This search looks for the isotropic strain that brings the band gap of GaP (zinc blende) to 1.73 eV, to within 0.01 eV, using r2SCAN calculations in the unnamed plane-wave code. Calculations can be performed at -3, -2.5, -2, -1.5, -1, -0.5 and 0 % only.

The search starts at 0 %, where the result is 1.85 eV. With the first run at an end of the range and its value too high, only one direction is left to explore. The workflow continues with -1.5 %: 1.76 eV.

From the last two runs, a linear estimate places the target at about -2.00 %. At -2 %, the nearest setting available, the result is 1.73 eV. With this result inside the tolerance, the workflow finishes after three runs.

All runs from the steps above are collected in the following table in chronological order.

```
strain (%),band gap (eV)
0,1.85
-1.5,1.76
-2,1.73
```